**Density of states near the Fermi level screening of crystals of space group I-4m2 that contain tin**

We calculate the density of states near the Fermi level of 8 crystals of space group I-4m2 that contain tin one by one with PBE in CP2K 2026.2 until one lands within 0.02 states/eV per atom of 0.46 states/eV per atom.

We have the mean atomic mass for all candidates in advance, as listed here.

```
candidate   mean atomic mass (u)
Si4Ge2SnC3                 41.23
Si2GeSnC2                  45.26
Zr2Ge2SnC                  76.40
Ge5Sn                      80.31
SiSn                       73.40
GeSn                       95.67
LaPdRuSn2                 116.76
SnBi                      163.84
```

For crystals of space group I-4m2 that contain tin, earlier results link a higher mean atomic mass to a higher density of states near the Fermi level in most cases, and the search follows this trend. We start with Ge5Sn, which gives 0.06 states/eV per atom. Too low. The next choice is SnBi, with a higher mean atomic mass of 163.84 u, and it returns 0.54 states/eV per atom. The result exceeds the target. We move to a lower mean atomic mass and take LaPdRuSn2 (116.76 u), which yields 0.77 states/eV per atom. Against expectation, LaPdRuSn2 shifts the result away from the target. We conclude that mean atomic mass alone does not control it and continue. To bring the value down, we pick a crystal with a lower mean atomic mass, GeSn at 95.67 u. It gives 0.46 states/eV per atom. This crystal meets the target of 0.46 states/eV per atom, so the search ends after four runs.